The search concerned SiC (wurtzite): at which thickness of a hydrogen-capped film with (10-10) faces would its band gap be 4.18 eV, within 0.05 eV? It was carried out with GLLB-SC in GPAW. The crystal structures had been relaxed beforehand with PBE. Calculations could be performed at 5.4, 10.7, 16.1 and 21.4 Å, and at these settings alone.

The first run, at 5.4 Å, gave 5.42 eV. The first run used the extreme setting at one end of the available range, and its value was already too high. Only settings on one side of it could therefore bring the value down, and the next run used 16.1 Å, which gave 4.18 eV. This lay within the tolerance of the target, and the search ended there after two runs.